### Screening crystals of four elements for a given Sommerfeld coefficient

To find which of 10 crystals of four elements has a Sommerfeld coefficient within 0.05 mJ/(K²·mol of atoms) of 0.69 mJ/(K²·mol of atoms), I calculated the candidates in turn with PBEsol+DMFT, using w2dynamics. The crystal structures I started from were relaxed with r2SCAN. The calculations assume a paramagnet at 600 K. The table below lists the quasiparticle mass enhancement of each candidate, which I took from earlier calculations.

| candidate | structure | mass enhancement |
|---|---|---|
| ZrTiCN | R3m | 1.1 |
| Ga3WMo2O12 | C2/m | 1.5 |
| TiNbAlC | P-3m1 | 1.1 |
| Ti2Pd3WGe3 | Amm2 | 1.2 |
| NbV2WSi4 | Pmm2 | 1.2 |
| Sc2Al4FeGe2 | I4/mmm | 1.1 |
| Zr3Hf4TiO4 | Cm | 1.0 |
| In2Co6CN | Fm-3m | 2.0 |
| In2NiAgAu | P3m1 | 1.3 |
| Sr2CuSO2 | Immm | 1.0 |

Earlier results for crystals of four elements show that those with a larger quasiparticle mass enhancement mostly have a larger Sommerfeld coefficient, so I used that to guide my choice. The first candidate was Ti2Pd3WGe3. Its Sommerfeld coefficient is 2.02 mJ/(K²·mol of atoms). Too high. Next I took Zr3Hf4TiO4, whose quasiparticle mass enhancement is smaller (1.0), and got 0.68 mJ/(K²·mol of atoms). So this one fits, and I did not need to look further.